Which of the crystals of space group Cmc2_1 has the wanted band gap

Calculations with G0W0@PBE in VASP are used, one candidate at a time, to find which of 10 crystals of space group Cmc2_1 reaches a band gap of 2.052 eV, allowing 0.100 eV. The geometries are taken from an earlier relaxation carried out with rev-vdW-DF2.

What is known beforehand is the mean atomic mass of each candidate, as given below.

| candidate | mean atomic mass (u) |
|---|---|
| GeO | 44.3 |
| SnPbO2 | 89.5 |
| GePbO2 | 78.0 |
| SnO | 67.4 |
| BrF3 | 34.2 |
| GeSnO2 | 55.8 |
| ZnGeO2 | 42.5 |
| ClF3 | 23.1 |
| ZnSnO2 | 54.0 |
| IF3 | 46.0 |

The choice is guided by earlier results for crystals of space group Cmc2_1, in which the band gap mostly falls as the mean atomic mass rises.

The first candidate is SnPbO2, with a calculated band gap of 1.677 eV. Since the result lies below the target, the next candidate should have a lower mean atomic mass. The crystal GePbO2, with 78.0 u, gives 1.857 eV. A straight line through the last two results puts the target at a mean atomic mass of about 65.5 u. Of the candidates left, SnO comes nearest, at 67.4 u, and gives 1.692 eV. With SnO the value went the wrong way, despite what the mean atomic mass suggested, so more than the mean atomic mass is at work here. Further candidates follow. Since the result lies below the target, the next candidate should have a lower mean atomic mass. The crystal GeSnO2, with 55.8 u, gives 2.012 eV. The result lies within the allowed deviation from the target, and this crystal ends the search.